# Picking a crystal by its longitudinal speed of sound from among crystals of space group I-42d

My aim was a crystal with a longitudinal speed of sound of 3.517 km/s, within 0.200 km/s, chosen from 16 crystals of space group I-42d. I calculated each candidate's longitudinal speed of sound in turn with MACE-MPA-0 in MACE 0.3.16. Each candidate's mean atomic mass was available before the search:

| candidate | mean atomic mass (u) |
|---|---|
| AlAgS2 | 50 |
| GeSe2 | 77 |
| CdGeAs2 | 84 |
| ZnCdSe2 | 84 |
| B2CS | 16 |
| ZnSnAs2 | 83 |
| GaAgSe2 | 84 |
| MgGeAs2 | 62 |
| MgCdTe2 | 98 |
| CdGeP2 | 62 |
| LiBS2 | 20 |
| AlAgO2 | 42 |
| Al2CS | 25 |
| NaGaSe2 | 63 |
| CdGeN2 | 53 |
| Si2PbN4 | 46 |

Among crystals of space group I-42d, earlier results suggest that a higher mean atomic mass mostly goes with a lower longitudinal speed of sound. That gave me a way to choose.

1. I started with ZnSnAs2, which gives 4.189 km/s.
2. The result is above the target, so I picked ZnCdSe2, whose mean atomic mass is higher at 84 u. It gives 3.694 km/s.

That meets the target of 3.517 km/s, so this crystal is the one.